Search over biaxial strain in the (0001) plane for a target Fermi velocity in PtSe2 (CdI2 type)

This search looks for the biaxial strain in the (0001) plane that brings the Fermi velocity of PtSe2 (CdI2 type) to 4.848 ×10⁵ m/s within 0.004 ×10⁵ m/s. All runs use PBE in CP2K. The crystal structures had been relaxed with PBE+D3(BJ) before these calculations. The available settings were limited to 0, +0.5, +1 and +1.5 %.

The first run, at 0 %, gives 4.765 ×10⁵ m/s. A value below the target came from the very first run, which used an extreme setting. Only the settings on the opposite side are left, and +1 % is tried next, giving 4.829 ×10⁵ m/s. A straight line through the last two runs reaches the target at about +1.30 %. The nearest available setting is +1.5 %, which gives 4.845 ×10⁵ m/s. That result lies close enough to 4.848 ×10⁵ m/s, so no further run is needed.